At what pressure does the shortest interatomic distance of GaAs (Pm-3n) reach 2.481 Å, within 0.005 Å? We answer this with calculations using PBE in the unnamed code. Only the following settings are available for runs: -2, -1, 0, 0.7, 1.5, 3, 5, 7.5 and 10 GPa.

We begin at 5 GPa and obtain 2.432 Å. Our current result is too low. We know that pressure usually brings the atoms closer together, and this tells us to move to 0 GPa. There the value is 2.506 Å. A straight line through the last two runs reaches the target at about 1.69 GPa. The nearest available setting is 1.5 GPa, which gives 2.480 Å. We have reached the target of 2.481 Å within the tolerance, which ends the search.

For reference, all runs are collected in the following table in the order they were made.

<table>
<tr><th>pressure (GPa)</th><th>shortest distance (Å)</th></tr>
<tr><td>5</td><td>2.432</td></tr>
<tr><td>0</td><td>2.506</td></tr>
<tr><td>1.5</td><td>2.480</td></tr>
</table>